### The strain along [1-100] under uniaxial stress needed for a set density of ScAl2BiO6 (R3)

Search over strain along [1-100] under uniaxial stress for ScAl2BiO6 (R3), target density 6.231 g/cm³ within 0.004 g/cm³, using PBE in VASP 6.6.1. Choice of setting is restricted to -1.6, -0.8, 0, +0.8 and +1.6 %.

Beginning at 0 %: 6.251 g/cm³. Value too high. Because stretching a crystal usually lowers its density, the search moves to +1.6 %. Result: 6.208 g/cm³. A straight line through the last two runs reaches the target near +0.74 %. The nearest available setting is +0.8 %, which gives 6.230 g/cm³. The target of 6.231 g/cm³ is met within tolerance, so the search stops here.

Below is every run from this text, in run order.

| strain (%) | density (g/cm³) |
|---|---|
| 0 | 6.251 |
| 1.6 | 6.208 |
| 0.8 | 6.230 |